Which of 16 crystals that contain zirconium has a maximum zone-centre phonon frequency without LO shift of 277.1 cm⁻¹, within 20.0 cm⁻¹? The maximum zone-centre phonon frequency without LO shift is calculated for one candidate at a time with MACE-MPA-0 in MACE 0.3.16.

Known from earlier work, the volume per atom of each candidate is shown below.

| candidate | volume per atom (Å³) |
|---|---|
| La2Zr3ZnO10 (I-4m2) | 14.710 |
| Sc2ZrPbO6 (Pmn2_1) | 12.918 |
| BaZrSe3 (P6_3/mmc) | 29.547 |
| ZrS2 (fluorite) | 20.480 |
| ZrRuPb2O6 (P4mm) | 14.080 |
| BaZr2SnO6 (Cmcm) | 15.356 |
| Na2ZrAlBO6 (R3m) | 13.032 |
| ZrHf2SiSe8 (Cm) | 27.609 |
| ZrSO (half-Heusler) | 16.056 |
| ZrHfNbN3 (Imm2) | 11.668 |
| Zr3Ti4VSi8 (Pmm2) | 15.749 |
| ZrHf2VO8 (C2/m) | 10.653 |
| Zr2GaBiTe2 (P-4m2) | 23.952 |
| Zr2NbAl3N6 (P3m1) | 10.271 |
| ZrMoSi4 (P2) | 14.978 |
| ZrHfZn2O6 (P4/mmm) | 13.859 |

Within crystals that contain zirconium, earlier results link a larger volume per atom to a lower maximum zone-centre phonon frequency without LO shift in most cases. This points the search to the next candidate.

First comes Na2ZrAlBO6, whose maximum zone-centre phonon frequency without LO shift is 1099.0 cm⁻¹. To lower the result, we choose BaZrSe3, whose volume per atom of 29.547 Å³ is larger. The calculation gives 232.5 cm⁻¹. A straight line through the last two results puts the target at a volume per atom of about 28.697 Å³. Of the remaining candidates, ZrHf2SiSe8 comes nearest, with 27.609 Å³, and it gives 277.7 cm⁻¹. This crystal is therefore the one sought, and the search ends after three runs.